Finding the pressure that gives AgCl (rock salt) a chosen minimum direct gap

The pressure is varied for AgCl (rock salt). The aim is a minimum direct gap of 3.29 eV, with a tolerance of 0.02 eV. VASP 6.6.1 computes each run with revTPSS. Only the following settings can be computed: 0, 2, 4, 6 and 8 GPa.

The first run is at 6 GPa. It gives 3.40 eV. This is too high. One run does not show which way to go. A second run at 2 GPa gives 3.19 eV. A straight line through the last two runs reaches the target at about 3.9 GPa. The nearest available setting is 4 GPa. It gives 3.30 eV. This is close enough. The search is complete after three runs.